# Finding the biaxial strain in the (001) plane that gives GaNi2As (Pmc2_1) a target density

You vary the biaxial strain in the (001) plane for GaNi2As (Pmc2_1) until its density comes to 7.69 g/cm³ within 0.01 g/cm³. The calculations run in MACE 0.3.16 with MACE-MPA-0. Only the settings -2, -1, 0, +1 and +2 % are available for runs.

You start at 0 % and obtain 7.85 g/cm³. The current value is too high. From physics we know that stretching a crystal usually lowers its density, so +1 % is the sensible next choice. It yields 7.77 g/cm³.

A straight line through the last two runs reaches the target at about +2.0 %. The nearest available setting is +2 %, which gives 7.69 g/cm³. The value is within the tolerance, and the search ends after three runs.